At which biaxial strain in the (001) plane does the mean nearest-neighbour distance of GdRu2Ge2 (I4/mmm) come to 2.6158 Å? The answer is found by calculations with SevenNet-0 in SevenNet. A deviation of up to 0.0006 Å is accepted. Calculations are restricted to the settings -1, -0.5, 0, +0.5 and +1 %.

The search starts at 0 %. The result is 2.6132 Å.

The current value is too low. It is known that stretching a crystal usually moves its atoms apart. The search therefore moves to +0.5 %, which gives 2.6156 Å. This value lies within the tolerance. The search is complete after two runs.